We determine the pressure at which AlCdS2Cl (P2/m) attains a minimum direct gap of 2.322 eV to within 0.010 eV, using r2SCAN+D3(BJ) in GPAW. Only the settings 0, 1.5, 3 and 4.5 GPa are admissible for the calculations.

At 0 GPa, the initial calculation yields 2.150 eV.

The first run used a setting at one end of the available range and gave a value below the target, so only settings on one side remain. The next run, at 1.5 GPa, gives 2.239 eV.

A straight line through the last two runs reaches the target at about 2.9 GPa. The nearest available setting, 3 GPa, gives 2.323 eV.

No further adjustment is required, as this result meets the tolerance.